Ti2N (rutile): the share of Ti replaced by V that gives a lattice parameter c of 3.0325 Å within 0.0007 Å is sought. Each run uses SevenNet-l3i5 in SevenNet. We can compute at 0, 6.25, 12.5 and 25 %, and at no setting in between.

Starting at 25 %: 3.0213 Å. Starting at an end of the range gave a value that was too low. That leaves settings on one side only. The next run uses 12.5 % and gives 3.0262 Å. Moving further in the same direction, to 6.25 %: 3.0321 Å. This result is close enough to 3.0325 Å, and the search ends.